Searching crystals of space group Amm2 for a wanted Debye temperature

The task is to find, among 13 crystals of space group Amm2, one with a Debye temperature of 470.28 K within 20.00 K. Each candidate is calculated in turn with PET-OMat-S in UPET 0.3.1.

For each candidate, earlier calculations provide the volume per atom:

| candidate | volume per atom (Å³) |
|---|---|
| GaIn3BiAs3 | 30.7 |
| Zr3Ta2CN4 | 12.0 |
| ZrFe2WO8 | 14.0 |
| AlIn3BiAs3 | 30.4 |
| Co5RuW2 | 12.1 |
| Na4Au2SbAs | 25.0 |
| KHf2FeO6 | 14.0 |
| Fe2Ni2Pd3Pt | 13.6 |
| Co9Rh | 11.2 |
| Co3Pd2RuSi3 | 12.5 |
| Fe7Ni2W | 11.8 |
| VMoSi3Ge | 13.7 |
| Ta2V3CN4 | 9.7 |

Among crystals of space group Amm2, a larger volume per atom has mostly gone with a lower Debye temperature in earlier results, so the search uses this as a guide.

The first candidate is Fe7Ni2W, with a Debye temperature of 372.25 K. Too low. Next is Ta2V3CN4, chosen for its smaller volume per atom of 9.7 Å³, and it gives 733.49 K. Next comes Co9Rh, whose volume per atom of 11.2 Å³ is nearest to 11.2 Å³, where a straight line through the last two results reaches the target. It gives 454.68 K. Match found. The search is complete after three runs.